Goal: find among 11 crystals of space group Fddd one with a volume per atom of 14.26 Å³ within 1.00 Å³. Candidates are calculated one after another using PBE in the unnamed code. Each candidate's mean atomic mass is known in advance:

```json
[
  {"candidate": "Rb", "mean atomic mass (u)": 85.47},
  {"candidate": "ZrSi2", "mean atomic mass (u)": 49.13},
  {"candidate": "LiH2", "mean atomic mass (u)": 2.99},
  {"candidate": "TiC2", "mean atomic mass (u)": 23.96},
  {"candidate": "Cr", "mean atomic mass (u)": 52.00},
  {"candidate": "BN", "mean atomic mass (u)": 12.41},
  {"candidate": "MoSi2", "mean atomic mass (u)": 50.71},
  {"candidate": "P", "mean atomic mass (u)": 30.97},
  {"candidate": "TaSi2", "mean atomic mass (u)": 79.04},
  {"candidate": "Sr2P", "mean atomic mass (u)": 68.74},
  {"candidate": "CaO", "mean atomic mass (u)": 28.04}
]
```

Among crystals of space group Fddd, a higher mean atomic mass mostly goes with a larger volume per atom. This is known from earlier results. The search uses it to pick candidates. The search starts with LiH2, which gives 6.81 Å³. Too low. So the next pick has a higher mean atomic mass. BN, with 12.41 u, gives 7.59 Å³. That is too low. Next comes a crystal with a higher mean atomic mass: TiC2, at 23.96 u. It gives 8.82 Å³. A straight line through the last two results puts the target at a mean atomic mass of about 75.04 u. TaSi2 comes nearest among those left, at 79.04 u. It gives 14.76 Å³. This is the crystal the search was for. The search ends.